Calculations with PBE, performed with VASP 6.6.1, are used to establish at which biaxial strain in the (001) plane the mean nearest-neighbour distance of Zn2SnO4 (Pbam) comes to 1.984 Å within 0.001 Å. The settings open to calculation are restricted to -0.5, 0, +0.5 and +1 %.

The starting point is 0 %, for which 1.981 Å is found. The value obtained so far is too low. Since stretching a crystal usually moves its atoms apart, the next run is made at +1 %, which gives 1.988 Å. If the last two runs are joined by a straight line, the target is reached at about +0.43 %. The nearest setting that can be used is +0.5 %, where the value is 1.984 Å. The target of 1.984 Å is reached at +0.5 %, where 1.984 Å is found, and the search is concluded after three runs.